Screening point defects in crystals that contain sulfur by change in volume per atom

We want a crystal with a change in volume per atom of 0.83 %, to within 0.10 %, from a list of 10 point defects in crystals that contain sulfur. The calculations, with PBEsol in the unnamed plane-wave code, go one candidate at a time. Earlier calculations already provide the distance to the site's neighbours of each candidate, as listed below.

```json
[
  {"candidate": "MgZn3TeS3", "crystal structure": "P3m1", "defect": "P-doped, cell of 32 atoms", "mean distance to neighbours (Å)": 2.293},
  {"candidate": "MgBe4Se4S", "crystal structure": "Imm2", "defect": "Br-doped, cell of 50 atoms", "mean distance to neighbours (Å)": 2.570},
  {"candidate": "Cd3SeS2", "crystal structure": "P-3m1", "defect": "12.5% Bi", "mean distance to neighbours (Å)": 2.903},
  {"candidate": "Sr4Te3S", "crystal structure": "Pm-3m", "defect": "Ba-doped, cell of 32 atoms", "mean distance to neighbours (Å)": 3.313},
  {"candidate": "Cd5TeSeS3", "crystal structure": "R3m", "defect": "I-doped, cell of 40 atoms", "mean distance to neighbours (Å)": 2.973},
  {"candidate": "CdAg2SiS4", "crystal structure": "Pmn2_1", "defect": "Se-doped, cell of 32 atoms", "mean distance to neighbours (Å)": 2.270},
  {"candidate": "Ga2Se2S", "crystal structure": "Imm2", "defect": "Te-doped, cell of 45 atoms", "mean distance to neighbours (Å)": 2.611},
  {"candidate": "CuInS2", "crystal structure": "P-4m2", "defect": "P-doped, cell of 32 atoms", "mean distance to neighbours (Å)": 2.345},
  {"candidate": "SnPb5Se2S4", "crystal structure": "Cm", "defect": "Au-doped, cell of 36 atoms", "mean distance to neighbours (Å)": 2.868},
  {"candidate": "ZnCuS2", "crystal structure": "P3m1", "defect": "12.5% P, +2% biaxial strain in the (0001) plane", "mean distance to neighbours (Å)": 2.313}
]
```

For point defects in crystals that contain sulfur, earlier results suggest a useful rule: where the distance to the site's neighbours is larger, the change in volume per atom is mostly larger too. This helps decide which candidate to try.

First in line is ZnCuS2 with 12.5% P, with a result of -0.32 %. Too low, so we move to a larger distance to the site's neighbours. The choice is Br-doped MgBe4Se4S, whose distance to the site's neighbours is 2.570 Å, and its result is 0.89 %. This result is within the tolerance, and so this crystal is the answer to the search.